Search over pressure for a target density of GaInP2 (P3m1)

We search for the pressure that brings the density of GaInP2 (P3m1) to 4.622 g/cm³ ± 0.004 g/cm³, using LDA in GPAW 26.7.0. Runs are restricted to 0, 0.5, 1 and 1.5 GPa, with no intermediate settings possible.

We start at 0 GPa and obtain 4.591 g/cm³. Because pressure raises the density, a value that is too low points to 0.5 GPa as the next setting. That run gives 4.620 g/cm³. This meets the target within the tolerance, which ends the search.